## Finding the pressure that gives Si4SnC5 (P3m1) a set band gap

Goal: a band gap of 0.501 eV ± 0.005 eV for Si4SnC5 (P3m1), by varying the pressure. Calculations: PBEsol, the unnamed code. The available settings are 0, 1.5, 3 and 6 GPa, and no others.

The run at 0 GPa comes out at 0.514 eV.

Since the first run, at an end setting, already gave a value that is too high, only one side is left. Next: 1.5 GPa, giving 0.491 eV.

Result: no setting found. 0.501 eV falls between the values for 0 GPa and 1.5 GPa. Closest: 1.5 GPa (0.491 eV). Straight-line estimate: about 0.8 GPa.